We wish to determine the biaxial strain in the (001) plane that brings the volume per atom of AgMo (P4/mmm) to 16.161 Å³, to within 0.030 Å³. The calculations are made in UPET 0.3.1 with PET-OMat-S. The available settings are limited to -1.2, 0, +1.2 and +2.4 %, and the answer must be sought among these.

At 0 %, the calculated value is 16.354 Å³. The value so far is too high. We know that stretching a crystal usually gives it more volume, so the next setting to try is -1.2 %. It gives 16.151 Å³. Since this value is close enough to the target of 16.161 Å³, the search is complete. It took two runs.